### Young's modulus among crystals of space group P6_3/mmc

The task is to find, among 13 crystals of space group P6_3/mmc, one with a Young's modulus of 45.13 GPa, within 6.00 GPa. Candidates are calculated one by one with PBEsol in VASP. Earlier calculations give the mean nearest-neighbour distance of each candidate:

| candidate | mean nearest-neighbour distance (Å) |
|---|---|
| Li3P | 2.458 |
| CoAgO2 | 1.948 |
| Zr2RuB | 2.475 |
| BaLiP | 2.839 |
| NaBeBi | 2.762 |
| SrAgP | 2.759 |
| CaAgAs | 2.767 |
| Mg3Be | 2.867 |
| NaCl | 2.728 |
| Na2Pt | 2.876 |
| Nb2BAs | 2.367 |
| LaLuO3 | 2.214 |
| KNa2 | 3.869 |

Earlier results for crystals of space group P6_3/mmc show a trend. Those with a larger mean nearest-neighbour distance mostly have a lower Young's modulus. This guides the choice.

The first candidate is CaAgAs. Its Young's modulus comes out at 83.65 GPa. The result is above the target. So the next pick is Na2Pt, with a larger mean nearest-neighbour distance of 2.876 Å. It gives 28.71 GPa. Too low. Next comes a crystal with a smaller mean nearest-neighbour distance, BaLiP (2.839 Å). Result: 75.11 GPa. The last result is too high. So a crystal with a larger mean nearest-neighbour distance is next: Mg3Be, with 2.867 Å. It gives 65.17 GPa. The search ends without a match. The results so far and the search rule place the wanted mean nearest-neighbour distance between 2.867 Å and 2.876 Å. No untried candidate has a mean nearest-neighbour distance in that range. The closest result was that of Na2Pt, at 28.71 GPa.